Using PET-OMAD-S in UPET, we seek the strain along [110] under uniaxial stress for which the density of LiLaZn4Ge4 (P4mm) comes to 6.13 g/cm³, allowing a tolerance of 0.01 g/cm³. Because the runs could be performed only at -3, -1.5, 0, +1.5 and +3 %, the search for the wanted value is restricted to these settings.

At 0 %, the initial run gives 6.19 g/cm³.
The value so far was too high. Because stretching a crystal usually lowers its density, the next run used +1.5 %, which gave 6.16 g/cm³.
Drawing a straight line through the last two results places the target near +3.0 %. The run at +3 %, the nearest possible setting, gives 6.13 g/cm³.
This lies within the tolerance, so the search ends here.